Finding the strain along a shortest lattice vector under uniaxial stress that gives ScBiSb2Te4Se2 (single layer) a target film height

Here we search for the strain along a shortest lattice vector under uniaxial stress that brings the film height of ScBiSb2Te4Se2 (single layer) to 7.192 Å within 0.007 Å, using PBE in VASP 6.6.1. The available settings are -1.5, 0, +1.5 and +3 %, and no others can be used for a run.

We begin with +1.5 %, which gives 7.101 Å.

The result falls short of the target. To see which way to go, we make a second run at -1.5 %, giving 7.192 Å. This matches the target of 7.192 Å within the tolerance, so the search stops after two runs.